## Mean nearest-neighbour distance of ZrHfN (Cmmm) as a function of biaxial strain in the (100) plane

For ZrHfN (Cmmm), the mean nearest-neighbour distance is to be brought to 2.2199 Å, within 0.0020 Å, by choice of biaxial strain in the (100) plane. Each run is a calculation with PBEsol in Quantum ESPRESSO 7.5. Runs can be carried out at -2.4, -1.6, -0.8 and 0 % and at no other setting.

At −1.6 %, the first run yields 2.2155 Å.
The current result is too low. It is known that stretching a crystal usually moves its atoms apart. The search therefore moves to −0.8 %, which yields 2.2241 Å.
The search ends without a match. The neighbouring settings −1.6 % and −0.8 % give results on either side of 2.2199 Å, and both lie outside the tolerance. The nearer of the two is −0.8 % (2.2241 Å). Linear interpolation places the target at about −1.19 %.